We want to find, among 15 crystals of three elements, one with an elastic constant C33 of 142 GPa give or take 10 GPa. Each candidate is calculated in turn using UPET with PET-OMAD-S+D3(BJ). Each candidate's mean nearest-neighbour distance is known from previous calculations and is listed below.

```json
[
  {"candidate": "Zn2NCl", "structure": "R3m", "mean nearest-neighbour distance (Å)": 2.023},
  {"candidate": "ZnGeSb2", "structure": "I-42d", "mean nearest-neighbour distance (Å)": 2.588},
  {"candidate": "Zr2SiN4", "structure": "I-42d", "mean nearest-neighbour distance (Å)": 1.833},
  {"candidate": "ScInN2", "structure": "I4_1/amd", "mean nearest-neighbour distance (Å)": 2.210},
  {"candidate": "AlIn2P3", "structure": "P3m1", "mean nearest-neighbour distance (Å)": 2.429},
  {"candidate": "AlIn2Sb3", "structure": "P3m1", "mean nearest-neighbour distance (Å)": 2.708},
  {"candidate": "AlGa2N3", "structure": "P3m1", "mean nearest-neighbour distance (Å)": 1.907},
  {"candidate": "SiGe5N8", "structure": "I-4", "mean nearest-neighbour distance (Å)": 1.799},
  {"candidate": "Hf2SiN4", "structure": "I-42d", "mean nearest-neighbour distance (Å)": 1.830},
  {"candidate": "GaAlSb2", "structure": "I-42d", "mean nearest-neighbour distance (Å)": 2.621},
  {"candidate": "In2SbAs", "structure": "P-4m2", "mean nearest-neighbour distance (Å)": 2.669},
  {"candidate": "Al2SbAs", "structure": "P3m1", "mean nearest-neighbour distance (Å)": 2.505},
  {"candidate": "AlIn2As3", "structure": "P3m1", "mean nearest-neighbour distance (Å)": 2.518},
  {"candidate": "NaTaO3", "structure": "P4/mbm", "mean nearest-neighbour distance (Å)": 2.071},
  {"candidate": "WMo3S8", "structure": "P-6m2", "mean nearest-neighbour distance (Å)": 2.381}
]
```

For crystals of three elements, earlier calculations suggest that as mean nearest-neighbour distance rises, elastic constant C33 tends to fall. The choice of the next candidate follows this trend. For In2SbAs, the first candidate, we get 71 GPa. We need to go up, so we try Al2SbAs, whose mean nearest-neighbour distance of 2.505 Å is smaller. The calculation gives 123 GPa. A straight line through the last two results puts the target at a mean nearest-neighbour distance of about 2.445 Å. Of the candidates left, AlIn2P3 comes nearest with 2.429 Å, and it gives 138 GPa. Since the value is within the tolerance, this is the crystal the search was meant to find.